**Searching for a wanted basal-plane phonon-limited hole mobility at 300 K across crystals of space group P-3m1**

The task is to pick, from 9 crystals of space group P-3m1, a crystal whose basal-plane phonon-limited hole mobility at 300 K is 149.0 cm²/(V s), give or take 6.0 cm²/(V s). Each candidate is calculated in turn with PBEsol, using Quantum ESPRESSO. The mobility also draws on other calculations: HSE06 bands from VASP, and GGA electron–phonon couplings from Quantum ESPRESSO. Before we begin, it helps to look at the band gap of each candidate. The values come from earlier calculations and are shown below.

| candidate | band gap (eV) |
|---|---|
| Ca3Sb2 | 0.344 |
| Y2AlN3 | 0.372 |
| AlGa2N3 | 1.585 |
| Mg3Sb2 | 0.210 |
| MgAl2C2 | 1.658 |
| MgB2C2 | 2.002 |
| Al2InN3 | 2.479 |
| Zr2SN2 | 0.534 |
| Li2ZrN2 | 1.697 |

Earlier results for crystals of space group P-3m1 show that those with a larger band gap mostly have a lower basal-plane phonon-limited hole mobility at 300 K. We can use this to guide our choice among the candidates. The first candidate is MgB2C2. Its basal-plane phonon-limited hole mobility at 300 K comes out as 40.8 cm²/(V s). Too low. So the next pick has a smaller band gap. Zr2SN2, with 0.534 eV, gives 195.3 cm²/(V s). The result is above the target. Moving to a larger band gap leads to AlGa2N3, whose band gap is 1.585 eV. The calculation gives 52.0 cm²/(V s). Here the search stops without a result. If we follow the rule that guided it and look at the values gathered so far, the band gap we are after should be between 0.534 eV and 1.585 eV. No untried candidate sits inside those bounds. Of all the crystals we computed in three runs, Zr2SN2 came closest, with a value of 195.3 cm²/(V s).